### Picking from crystals of space group P3m1 a crystal with the right maximum zone-centre phonon frequency without LO shift

Among 14 crystals of space group P3m1, the aim was to find one whose maximum zone-centre phonon frequency without LO shift is 146 cm⁻¹, give or take 8 cm⁻¹. Each candidate was calculated in turn with rVV10, using the unnamed plane-wave code. Earlier calculations already give us the bulk modulus for every candidate, listed here:

| candidate | bulk modulus (GPa) |
|---|---|
| Sn3I5Br | 17.31 |
| Ga3InS4 | 33.96 |
| Ga4TeSeS2 | 31.55 |
| Ga3InSe4 | 30.14 |
| Re4Te5S3 | 39.39 |
| ZrTiSe2S2 | 36.90 |
| Pb3I5Br | 17.40 |
| PTeI | 30.32 |
| AsTeI | 28.53 |
| W4TeS7 | 57.62 |
| W2Te3Se | 43.38 |
| ScGeSb3S7 | 40.93 |
| Bi5SbTe7Se2 | 35.47 |
| Ga3InTe4 | 25.88 |

Earlier results for crystals of space group P3m1 show that those with a higher bulk modulus mostly have a higher maximum zone-centre phonon frequency without LO shift, and I used that to guide the choice.

I started with Ga3InS4, which came out at 331 cm⁻¹. That is too high, so the next candidate had a lower bulk modulus: Sn3I5Br, at 17.31 GPa. It gave 146 cm⁻¹. This crystal fits the target, so no further candidates needed checking.